For GaIn2As2P (Cm), we look for the biaxial strain in the (001) plane at which the band gap comes to 0.690 eV within 0.005 eV. All runs use r2SCAN+D4 and are done in the unnamed plane-wave code. Runs can be done at -2, -1, 0, +1 and +2 %, but not at any setting in between or beyond.

We start at 0 % and get 0.643 eV. Since the result is too low and the direction is not yet known, we make a second run at −2 %. The result is 0.701 eV.

The target lies between the results at −2 % and 0 %, so the next run is at −1 %, between the two. It gives 0.677 eV. The target of 0.690 eV sits between the results of two neighbouring settings, −2 % and −1 %, but neither result is close enough. −2 % is the nearer of the two, with 0.701 eV. Joining the two results with a straight line gives an estimate of about −1.5 %.